At what isotropic strain does the volume per atom of CdSe (zinc blende) reach 26.61 Å³, to within 0.30 Å³? We answer this with calculations using PBEsol in the unnamed code. Only the settings -1.98, -0.3, 0, +1.21, +1.46, +4.09 and +4.66 % are open to calculation, and no values in between can be tried.

Our first calculation is made at +1.21 %. It gives 29.15 Å³. So far the value is too high. Physics gives a clear hint here: a stretched lattice has more volume per atom. Following that hint, we move to -1.98 % and obtain 26.48 Å³. This is within the tolerance, and the search ends here after two runs. An exact value of 26.61 Å³ would lie, by interpolation, at about -1.825 %.